Goal: among 11 crystals of space group R-3, find one whose elastic constant C33 is 342.0 GPa, allowing 10.0 GPa either way. We run r2SCAN in the unnamed plane-wave code for one candidate at a time.

We start from the formation energy of the candidates, which earlier calculations have already provided.

```
candidate  formation energy (eV/atom)
Li2TaNbO6                      −2.849
MgSiO3                         −2.959
ScAl3O6                        −3.319
ScAlO3                         −3.523
MnCoF6                         −2.546
MgGeO3                         −2.342
La2MnCdO6                      −2.780
La2MnNiO6                      −2.843
Li2NbVO6                       −2.567
CoPtCl6                        −0.714
GaInO3                         −1.926
```

To choose among the candidates, we lean on earlier results for crystals of space group R-3. In those, a higher formation energy mostly came with a lower elastic constant C33.

Our first calculation is for MgGeO3. The result is 313.9 GPa. Too low, so the next candidate should have a lower formation energy. We take MnCoF6 (−2.546 eV/atom) and get 105.0 GPa. MnCoF6 does not follow the rule of thumb: its result moved away from the target. So the formation energy is not everything, and we continue. To bring the value up, we choose a crystal with a lower formation energy, namely ScAl3O6 (−3.319 eV/atom). The result is 339.5 GPa. So this crystal matches within the tolerance, and the search stops here.